**Looking through crystals that contain zirconium for a given formation energy**

The aim is to find, among 13 crystals that contain zirconium, a crystal whose formation energy is −1.0961 eV/atom within 0.1000 eV/atom. We calculate one candidate after another, using LDA in GPAW 26.7.0. The table below gives the mean nearest-neighbour distance for each candidate, as obtained in earlier calculations.

| candidate | structure | mean nearest-neighbour distance (Å) |
|---|---|---|
| ZrNbN2 | I4_1/amd | 2.20 |
| ZrO2 | fluorite | 2.17 |
| BaZr2PbO6 | Cmmm | 2.19 |
| ZrSi3Ge2C2 | P3m1 | 2.06 |
| ZrSnPb2O6 | Fm-3m | 2.19 |
| ZrSiGe2 | Pmm2 | 2.54 |
| ZrTiN2Cl2 | Pmm2 | 2.18 |
| ZrNi4Sn | F-43m | 2.53 |
| ZrRhAs | half-Heusler | 2.60 |
| ZrHfN2 | P-6m2 | 2.24 |
| ZrHf | WC type | 3.09 |
| ZrAl2 | cubic Laves | 2.77 |
| ZrTiPb2O6 | Pmm2 | 2.02 |

Previous results for crystals that contain zirconium point to a simple trend, in which those with a larger mean nearest-neighbour distance mostly also have a higher formation energy. The choice of candidates follows this trend.

BaZr2PbO6 goes first, with a formation energy of −3.2279 eV/atom.

That is too low, so next comes a crystal with a larger mean nearest-neighbour distance: ZrAl2, whose mean nearest-neighbour distance is 2.77 Å. It gives −0.5545 eV/atom.

A straight line through the last two results puts the target at a mean nearest-neighbour distance of about 2.65 Å. Of the candidates left, ZrRhAs comes nearest (2.60 Å), and it gives −1.0581 eV/atom.

Its value matches the target of −1.0961 eV/atom within the tolerance, so this is the crystal the search was meant to find.